# Shear strain between [110] and [001] as a control parameter for the mean nearest-neighbour distance of CoSi2 (fluorite)

For CoSi2 (fluorite), the shear strain between [110] and [001] required to bring the mean nearest-neighbour distance to 2.2697 Å, within 0.0010 Å, was established by a series of r2SCAN+rVV10 calculations with the unnamed plane-wave code. Runs can be performed only at the settings 0, +2.25, +4.5 and +6.75 %, and no intermediate values are accessible.

At 0 %, a value of 2.2979 Å was obtained. The first run sat at the edge of the available settings and exceeded the target. The search therefore moved inward to +4.5 %, where the result was 2.2784 Å. A linear estimate based on the last two results places the target near +6.5 %. The closest available setting is +6.75 %, at which 2.2692 Å was obtained. With this value, the target is reproduced within the tolerance, and the search was terminated.